Selecting from point defects in crystals that contain lanthanum by defect formation energy

Target defect formation energy 4.46 eV, tolerance 0.50 eV, among 12 point defects in crystals that contain lanthanum. Calculations one candidate at a time, PET-OMat-S in UPET. Known outward shift of the neighbours per candidate, taken from previous calculations:

| candidate | crystal structure | defect | mean outward shift of neighbours (Å) |
|---|---|---|---|
| Ca3La3Pb2 | R-3m | La vacancy, cell of 31 atoms | −0.14 |
| LaSe | rock salt | La vacancy, cell of 31 atoms | −0.01 |
| LaCl3 | P6_3/m | Cl vacancy, cell of 23 atoms | 0.19 |
| LaZn3Si2 | P6/mmm | Si vacancy, cell of 35 atoms | −0.06 |
| LaAlO3 | I4/mcm | La vacancy, cell of 39 atoms | 0.09 |
| La3Mg3Ga2Tl | P3 | Ga vacancy (next to 3 La and 6 Mg), cell of 26 atoms | 0.00 |
| LaGaO3 | R-3c | La vacancy, cell of 29 atoms | 0.22 |
| LaRu2As2 | I4/mmm | La vacancy, cell of 24 atoms | 0.02 |
| La2ZnNiSb4 | P-4m2 | Zn vacancy, cell of 31 atoms | −0.21 |
| La2O3 | P-3m1 | La vacancy, cell of 29 atoms | 0.35 |
| La4BiSb | I4mm | Sb vacancy, cell of 29 atoms | 0.04 |
| LaLuCO | R3m | La vacancy, cell of 27 atoms | 0.15 |

Among point defects in crystals that contain lanthanum, those with a larger outward shift of the neighbours have mostly had a higher defect formation energy in earlier results. The choice follows this trend. The first candidate, the La vacancy in LaSe, gives −2.08 eV. Since the value is below the target, the La vacancy in LaGaO3 follows, with its larger outward shift of the neighbours of 0.22 Å. It gives 12.13 eV. Linear estimate from the last two results: outward shift of the neighbours about 0.10 Å. Closest remaining candidate the La vacancy in LaAlO3 (0.09 Å) gives 11.77 eV. The result is too high. The next candidate is the La vacancy in LaRu2As2, with a smaller outward shift of the neighbours of 0.02 Å. It gives 3.13 eV. A straight line through the last two results puts the target at an outward shift of the neighbours of about 0.03 Å. Nearest among those left: the Sb vacancy in La4BiSb (0.04 Å), giving 4.10 eV. That matches the target within tolerance. The search ends with this crystal.